**Finding the biaxial strain in the (001) plane that gives Na2S (antifluorite) the wanted band gap**

At which biaxial strain in the (001) plane does Na2S (antifluorite) have a band gap of 2.429 eV? We accept a deviation of 0.010 eV. The calculations use PBEsol in Quantum ESPRESSO. Only the settings -2, -1, 0, +1 and +2 % can be used for the runs.

The search starts at -2 %, with a result of 2.498 eV.
The first run used the setting at one end of the range, and its value is too high. Only settings on one side are left. The next run uses 0 %. It gives 2.431 eV.
The result is within the tolerance. The search is done.